The question is at which pressure the density of NiB (Cmcm) reaches 7.723 g/cm³, within 0.010 g/cm³. Calculations with LDA in VASP answer it. We can run calculations at the following settings only: 0, 3, 6, 9 and 12 GPa.

The first run is at 6 GPa. It gives 7.679 g/cm³. At this point the value is too low. The relevant fact is that pressure raises the density. This points to 9 GPa as the next setting. The run gives 7.749 g/cm³. Settings 6 GPa and 9 GPa sit next to each other in the range. Their results bracket the target of 7.723 g/cm³. Yet both are outside the tolerance. We report 9 GPa as the closest, with 7.749 g/cm³. A linear estimate between them gives about 7.9 GPa.